**A search among crystals of space group Imm2 for a wanted value of density of states near the Fermi level**

The question is which of 15 crystals of space group Imm2 has a density of states near the Fermi level of 0.297 states/eV per atom, within 0.020 states/eV per atom. The density of states near the Fermi level was calculated for one candidate at a time, with PBE in SIESTA. The volume per atom of each candidate is known from earlier calculations and is listed below.

| candidate | volume per atom (Å³) |
|---|---|
| ScNbFe2Mo2 | 15.415 |
| Hf2Ti3SiCN3 | 13.003 |
| WMo3N2 | 12.289 |
| TiNbCrN3 | 9.860 |
| TiNbMoN3 | 10.267 |
| Si2GeSnC2 | 15.463 |
| AlGa2As2N | 18.901 |
| Ti2WCN2 | 10.050 |
| CoNiMoSi6 | 14.146 |
| WMoN2 | 10.305 |
| TiNbVN3 | 9.881 |
| In5AsN4 | 18.480 |
| SrZn2Ga2 | 20.970 |
| TiNbWN3 | 10.287 |
| Si2SnPbC2 | 17.850 |

Among crystals of space group Imm2, a larger volume per atom has generally gone together with a lower density of states near the Fermi level in earlier results. The selection here is guided accordingly.

For the first candidate, WMoN2, the density of states near the Fermi level comes out as 0.528 states/eV per atom. That is too high, so the next candidate should have a larger volume per atom: CoNiMoSi6, at 14.146 Å³. It gave 0.308 states/eV per atom. That matches the target of 0.297 states/eV per atom, so this crystal is the one looked for.